### Finding the biaxial strain in the (100) plane that gives LiAuS (Fddd) a chosen volume per atom

This search looks for the biaxial strain in the (100) plane at which the volume per atom of LiAuS (Fddd) equals 19.4 Å³, to within 0.1 Å³. All runs are done with PBE in VASP 6.6.1. The search is limited to the settings 0, +1, +2 and +3 %, since runs are possible there and nowhere else.

At +2 %, the first value is 19.8 Å³. So far the result is too high. It is known that stretching a crystal usually gives it more volume. This points to 0 % as the next setting, which gives 19.4 Å³. This is within the tolerance. The search is complete.